**Biaxial strain in the (0001) plane needed to reach a target mean nearest-neighbour distance for In4SeSO4 (P-6m2)**

At which biaxial strain in the (0001) plane does the mean nearest-neighbour distance of In4SeSO4 (P-6m2) reach 2.3442 Å, within 0.0010 Å? Calculations with SevenNet-0 in SevenNet 0.13.0 answer this. Runs are possible only at -1, -0.5, 0, +0.5 and +1 %.

With 0 % as the starting point, the value is 2.3513 Å.
Next is -1 %, chosen because stretching a crystal usually moves its atoms apart and the value so far is too high. It gives 2.3365 Å.
A straight line through the last two runs reaches the target at about -0.48 %. The nearest available setting, -0.5 %, gives 2.3439 Å.
The target of 2.3442 Å is met within the tolerance, and the search is complete after three runs.